## Searching among lead-doped crystals for a given substitution energy

Which of 13 lead-doped crystals reaches a substitution energy of 0.468 eV, within 0.100 eV, is settled by calculation. With PBEsol in the unnamed code, the candidates are treated one at a time. Earlier calculations give the distance to the site's neighbours of every candidate. These values are collected in the following table.

```
candidate   crystal structure                                                                defect  mean distance to neighbours (Å)
CoSn2                  I4/mcm                                            Pb-doped, cell of 24 atoms                             3.15
InAgS2                   Fdd2     Pb-doped, −1% biaxial strain in the (110) plane, cell of 32 atoms                             2.80
Ba2In2O5                 Ima2                                            Pb-doped, cell of 36 atoms                             2.27
AlIn3P4                 P-42m   Pb-doped, −2.4% biaxial strain in the (001) plane, cell of 32 atoms                             2.67
Ba3LaAs2                 Immm                                            Pb-doped, cell of 30 atoms                             3.50
Al2In3As5                 R3m                                            Pb-doped, cell of 40 atoms                             2.74
TaAlCo2               Heusler                                            Pb-doped, cell of 32 atoms                             2.65
NaLiAg2Cl4               Pmm2                                            Pb-doped, cell of 32 atoms                             2.97
Cu2Sb                  P4/nmm                                            Pb-doped, cell of 24 atoms                             2.81
BaZnPdSb2              P4/nmm                                            Pb-doped, cell of 30 atoms                             2.80
Al2InP3                  P3m1  Pb-doped, −2.4% biaxial strain in the (0001) plane, cell of 24 atoms                             2.62
TaNbC2                   Pmma                                            Pb-doped, cell of 32 atoms                             2.34
Cu2ZnSnS4               I-42m                                            Pb-doped, cell of 40 atoms                             2.77
```

In earlier results for lead-doped crystals, the crystals whose distance to the site's neighbours is larger mostly have a substitution energy that is lower. This trend guides the choice.

First we calculate Pb-doped InAgS2, which gives 0.935 eV.

Since the value is too high, the next candidate is Pb-doped Cu2Sb, with a larger distance to the site's neighbours of 2.81 Å. Its result is 0.467 eV.

This crystal is therefore the one we were looking for.